Using PBEsol in Quantum ESPRESSO, we calculate the minimum direct gap of 10 crystals of space group Pna2_1 one at a time until one reaches 3.919 eV, within 0.200 eV.

Each candidate's mean nearest-neighbour distance is known from earlier calculations. These values are shown below.

| candidate | mean nearest-neighbour distance (Å) |
|---|---|
| GaCuO2 | 1.880 |
| MgSiN2 | 1.827 |
| NbAsO4 | 1.856 |
| Zn2NCl | 2.029 |
| MgSnN2 | 2.072 |
| ScGaN2 | 1.979 |
| ZnCl2 | 2.263 |
| MgGeN2 | 1.914 |
| SiO2 | 1.620 |
| CdSb2 | 2.791 |

Within crystals of space group Pna2_1, earlier results link a larger mean nearest-neighbour distance to a smaller minimum direct gap in most cases, which offers a guide for the search. The first candidate is CdSb2, and its minimum direct gap comes out as 0.619 eV. Since the value is too low, we move to a crystal with a smaller mean nearest-neighbour distance, namely ZnCl2 at 2.263 Å. Its result is 4.005 eV. That crystal meets the target within the tolerance, so the search concludes here, having taken two runs.